For CsAgO (I4/mmm), the pressure is varied until the band gap is within 0.01 eV of 1.14 eV. The runs use PBEsol in Quantum ESPRESSO. Only the following settings can be computed: 0, 2, 4 and 6 GPa.

A first run at 0 GPa yields 1.42 eV. The first run used the setting at one end of the range. Its value was too high. Only settings on one side are left, so 2 GPa is next. It gives 1.35 eV.

Continuing in the same direction, the next run is at 6 GPa and yields 1.14 eV. The result lies close enough to the target of 1.14 eV, so no further run is needed.